### Minimum direct gap among crystals of space group C2 that contain oxygen

Among 13 crystals of space group C2 that contain oxygen, a crystal with a minimum direct gap within 0.07 eV of 5.68 eV is sought. Each candidate is calculated in turn with HSE06@PBE, using GPAW 26.7.0. Before these calculations, all structures had been relaxed with PBEsol.

The mean atomic mass of each candidate is already known and is listed below.

```
candidate,mean atomic mass (u)
Si3TeO8,28.32
Si3SeO8,24.27
KInP2O7,29.81
B3SbO6,25.02
Si2CO6,18.24
CdSi2PbO7,44.34
CdSi2GeO7,32.11
Si4GeSnO12,27.54
Si3SO8,20.36
SiGeSn2O8,38.84
CdSi2SnO7,36.30
Ge3CO8,29.82
Ge3SnO8,38.72
```

Among crystals of space group C2 that contain oxygen, a higher mean atomic mass has mostly gone with a smaller minimum direct gap in earlier results, and the search uses this as a guide.

Starting with Si3TeO8, the result is 5.34 eV.

This lies below the target. With its lower mean atomic mass of 27.54 u, Si4GeSnO12 is calculated next and gives 5.70 eV.

This crystal satisfies the tolerance and is the one looked for, and the search concludes after two runs.